The question is which of 16 crystals of space group P4/mmm reaches a Young's modulus of 49.2 GPa within 9.0 GPa. Each candidate gets its own PBEsol calculation in VASP. From earlier calculations I already have the mean nearest-neighbour distance for every candidate, listed below.

```
candidate  mean nearest-neighbour distance (Å)
HfAlPd2                                 2.6771
NbRh                                    2.7684
LaMgNO                                  2.3255
MgZn                                    2.8211
TaNbP2                                  2.5071
MnAl2Ni3                                2.4756
CsCd4P3                                 2.7735
CaMg2BiN                                2.4359
CsNaF2                                  2.7697
LiScPd2                                 2.7227
Sc2GaCo                                 2.7361
Ga5InN6                                 2.0741
BaNaZr2O6                               2.2498
ZrTaSi2                                 2.5981
Ti2FeRe                                 2.6092
LiNiH2                                  1.8159
```

I rely on a trend seen in earlier results for crystals of space group P4/mmm: those with a larger mean nearest-neighbour distance mostly have a lower Young's modulus.

1. Starting with Sc2GaCo, I obtain a Young's modulus of 128.2 GPa.
2. Too high, so I move to a larger mean nearest-neighbour distance and pick MgZn (2.8211 Å). The result is 46.8 GPa.

That matches the target of 49.2 GPa, so the search ends here after two runs.